I look among 11 crystals of three elements for one with a transverse speed of sound of 3.06 km/s, to within 0.08 km/s. Each candidate is calculated in turn with PET-OMAD-S in UPET. The mean nearest-neighbour distance of every candidate is known from earlier calculations. I list them here.

```
candidate          mean nearest-neighbour distance (Å)
ZrTa3Si4 (Pm)                                    2.531
Hf5Nb3N8 (P2/m)                                  2.195
NbWMo2 (Heusler)                                 2.742
Mg6SeS5 (P-62m)                                  2.585
AgPtRu3 (R3m)                                    2.635
BaCu2Se2 (I4/mmm)                                2.647
La2SeS (P4/mmm)                                  2.954
AuPdSn8 (C222)                                   2.793
Nb3CN (R3m)                                      2.167
Al3Sb2As (P3m1)                                  2.562
Ti3C2N (Immm)                                    2.125
```

Among crystals of three elements, a larger mean nearest-neighbour distance has mostly gone with a lower transverse speed of sound in earlier results, so I let the mean nearest-neighbour distance guide my choice.

I start with Al3Sb2As: 2.68 km/s.

The result is too low. Next is ZrTa3Si4, with a mean nearest-neighbour distance of 2.531 Å, which is smaller. It gives 3.03 km/s.

That is the one. I stop here.